I want to find the biaxial strain in the (001) plane at which LaNiCu4 (Cmmm) has a volume per atom of 14.46 Å³, within 0.04 Å³. For this, I run PBEsol calculations in GPAW 26.7.0. The protocol allows runs at -3, -2, -1 and 0 % and at no other settings.

I begin with a run at -1 % and obtain 14.70 Å³. The last run left the value too high. Given that stretching a crystal usually gives it more volume, the next setting should be -2 %. With it I get 14.53 Å³. Moving in the same direction, I run next at -3 % and obtain 14.35 Å³. No available setting meets the tolerance. The target of 14.46 Å³ lies between the results for -3 % and -2 %, which are neighbouring settings, but neither result is close enough. The closer of the two is -2 %, at 14.53 Å³. A straight line between the two results reaches 14.46 Å³ at about -2.4 %.

I list the complete sequence of runs below, in the order in which I performed them.

| strain (%) | volume per atom (Å³) |
|---|---|
| -1 | 14.70 |
| -2 | 14.53 |
| -3 | 14.35 |